**Choice of the share of Sb replaced by As for a prescribed volume per atom of MgAgSb (half-Heusler)**

Calculations with PET-OMAD-S (UPET) are used to find the share of Sb replaced by As that brings the volume per atom of MgAgSb (half-Heusler) to 20.58 Å³, within 0.10 Å³. Calculations are available only at the following settings: 0, 25, 50, 75 and 100 %.

The first setting, 25 %, yields 21.90 Å³. The value exceeds the target, and the direction of change is not yet known. A run at 50 % gives 21.22 Å³. Taking the last two results as linear gives about 74 % for the target. The nearest available setting is 75 %, with 20.56 Å³. This lies within the tolerance, and the search ends.

The runs, in chronological order, are summarized in the following table.

| share replaced (%) | volume per atom (Å³) |
|---|---|
| 25 | 21.90 |
| 50 | 21.22 |
| 75 | 20.56 |